I searched for the biaxial strain in the (0001) plane at which the density of EuMg2Bi2 (P-3m1) is 6.84 g/cm³, give or take 0.01 g/cm³, using PBEsol in VASP 6.6.1. Runs are possible at 0, +0.8, +1.6 and +2.4 % and at no setting in between.

The run at +1.6 % came first, with 6.70 g/cm³.
With the current value too low, and given that stretching a crystal usually lowers its density, the sensible next step was 0 %. It produced 6.83 g/cm³.
With that, the target of 6.84 g/cm³ is met within the tolerance, and the search is done.